### A search over share of Se replaced by S for a chosen mean nearest-neighbour distance of BeSe (zinc blende)

To find the share of Se replaced by S at which BeSe (zinc blende) had a mean nearest-neighbour distance of 2.1021 Å, within 0.0020 Å, a series of PBEsol calculations was run in VASP 6.6.1. Runs were possible at 0, 37.5, 50, 87.5 and 100 % and at no intermediate or further settings.

The search began at 50 %, which gave 2.1403 Å. The value lay above the target, but one run did not indicate the direction of change. A second run at 100 % gave 2.0962 Å.

A linear estimate from the last two runs put the target at about 93 %, so the next run was made at the nearest available setting, 87.5 %. It gave 2.1024 Å. The result lay within the tolerance of the target, so the search for 2.1021 Å was complete after three runs.